The goal is a longitudinal speed of sound of 3.19 km/s, to within 0.10 km/s, among 11 crystals that contain tin. Candidates are calculated one after another with PET-MAD-S 1.6 in UPET 0.3.1. The table gives the known mean atomic mass of every candidate.

```
candidate,structure,mean atomic mass (u)
SiSnC2,I-42d,42.7
Si11Sn5,Pm,56.4
Cu3AuSn4,C2/m,107.8
Nb12Al2GaSn,Fm-3,84.8
Si4GeSn,P3m1,50.6
Si5Ge4SnC2,Cm,47.8
CaCuAuSn2,P2/c,107.6
SiGe4SnPb2,Amm2,106.5
CuAg3Hg2Sn2Te8,C2,127.9
In3Au7Sn2Bi3,P3m1,172.5
Au3Sn,Imm2,177.4
```

Earlier results for crystals that contain tin show that those with a higher mean atomic mass mostly have a lower longitudinal speed of sound. This guides the choice of candidates. SiGe4SnPb2 comes first and gives 3.67 km/s. The value exceeds the target, so the next candidate has a higher mean atomic mass. CuAg3Hg2Sn2Te8, at 127.9 u, gives 3.04 km/s. From the last two results, a linear estimate puts the target near a mean atomic mass of 122.8 u. The next candidate is therefore Cu3AuSn4, with 107.8 u. It gives 3.65 km/s. No crystal was found. Judging by the results and the search rule, the mean atomic mass should lie between 107.8 u and 127.9 u, yet every remaining candidate falls outside this interval. Closest was CuAg3Hg2Sn2Te8, with 3.04 km/s.